Here we search among 12 films with (110) faces for a maximum atomic spin moment of 2.88 μB. A result within 0.04 μB counts as a match. We calculate the candidates one after another with PBE in FLEUR. Earlier calculations give us the density of states near the Fermi level of every candidate. These values are collected in the following table.

```
candidate       crystal structure                     film  DOS within 0.2 eV of the Fermi level (states/eV per atom)
Fe(110)                       bcc                    6.0 Å                                                      1.081
Mn2Fe3Ni5(110)                  –   9 Å, Mn at the surface                                                      0.878
Co(110)                       fcc                   12.4 Å                                                      1.150
BeFeNi2(110)               P4/mmm                    3.6 Å                                                      0.867
AlCo2Pt(110)                    –   8 Å, Pt at the surface                                                      1.219
AlFe3(110)                  Fm-3m                    8.1 Å                                                      1.004
AlFe2Sn(110)                    –   8 Å, Sn at the surface                                                      0.992
VCo2Sn(110)               Heusler                    4.3 Å                                                      1.341
Ta5Fe4Ni6(110)                  –  11 Å, Fe at the surface                                                      0.900
Fe2CoAu(110)                 Pmmm                    6.5 Å                                                      0.958
Fe3Co(110)                  Fm-3m                    8.0 Å                                                      0.769
Fe3Ni5Ru2(110)                  –   9 Å, Ru at the surface                                                      1.071
```

Earlier calculations on films with (110) faces show a trend that guides our choice: crystals of this kind with a higher density of states near the Fermi level mostly have a smaller maximum atomic spin moment.

To begin, we calculate AlFe2Sn(110) and obtain a maximum atomic spin moment of 2.27 μB.

Since the value is too low, a crystal with a lower density of states near the Fermi level is chosen next. This is Mn2Fe3Ni5(110), with 0.878 states/eV per atom, and it gives 3.82 μB.

A linear estimate from the last two results suggests a density of states near the Fermi level of about 0.947 states/eV per atom. Among the crystals still left, Fe2CoAu(110) is nearest, at 0.958 states/eV per atom. Its result is 2.89 μB.

This falls within the tolerance, so the search is complete after three runs, and this crystal is our answer.